Using PBEsol in the unnamed code, candidates from 9 crystals that contain barium are calculated in turn to find a shear modulus of 97.42 GPa, within 3.00 GPa. Known formation energy of the candidates, taken from earlier calculations:

```
candidate      structure  formation energy (eV/atom)
BaSrHfSnO6      P4_2/mmc                      -2.860
BaNiIr2              R3m                      -0.083
Ba2NbInO6         P4/mmm                      -2.643
Ba2Fe2Se2Cl2O     I4/mmm                      -1.411
BaW2O6              C2/m                      -2.424
KBaTi2O6           Fm-3m                      -2.775
Ba2SnAs2          Cmc2_1                      -0.923
BaGa3Cu             I4mm                      -0.382
BaSr5O6            P-62m                      -2.696
```

In crystals that contain barium, formation energy is a useful guide, since earlier results mostly pair a higher formation energy with a lower shear modulus. A first calculation for BaNiIr2 gives 42.07 GPa. That is below the target, so the next candidate should have a lower formation energy: BaW2O6, whose formation energy is -2.424 eV/atom. It gives 42.18 GPa. Since the value is too low, BaSrHfSnO6 is tried next for its lower formation energy of -2.860 eV/atom. It gives 98.80 GPa. That matches the target of 97.42 GPa within the tolerance. Search done after three runs.